The aim was to identify which of 10 crystals that contain gallium had a band gap of 0.730 eV within 0.100 eV. Candidates were calculated one after the other with PBEsol in CP2K. All calculations used structures previously relaxed with HSE06. The previously known mean atomic mass of the candidates is tabulated below.

| candidate | structure | mean atomic mass (u) |
|---|---|---|
| LaLuGa2O6 | R32 | 55 |
| ScGaB2O6 | R-3 | 23 |
| Ba2Al3GaO8 | P3 | 40 |
| LaGaO3 | R-3c | 51 |
| LuGaO3 | R-3c | 59 |
| SrAlGaSe4 | P4/nbm | 71 |
| AlGa3Cd4As4S4 | R3m | 70 |
| GaCdAsS | R3m | 72 |
| ZnGa2CdCu2S6 | P1 | 53 |
| LaGa2Ag3O6 | C2/m | 58 |

Previous results on crystals that contain gallium showed the mean atomic mass and the band gap mostly moving in opposite directions, those with a higher mean atomic mass having a smaller band gap. This guided the search. The first candidate was LuGaO3, with a calculated band gap of 3.718 eV. To lower the result, we selected GaCdAsS, whose mean atomic mass of 72 u was higher, and obtained 0.357 eV. From a straight line through the two latest results, the target was expected near a mean atomic mass of 71 u. We therefore calculated SrAlGaSe4, with 71 u, and obtained 1.670 eV. The interval from 71 u to 72 u in mean atomic mass was indicated by the results and the search rule as the location of the wanted crystal. No untried candidate lay within it, so the search was closed. The closest computed value was that of GaCdAsS, 0.357 eV.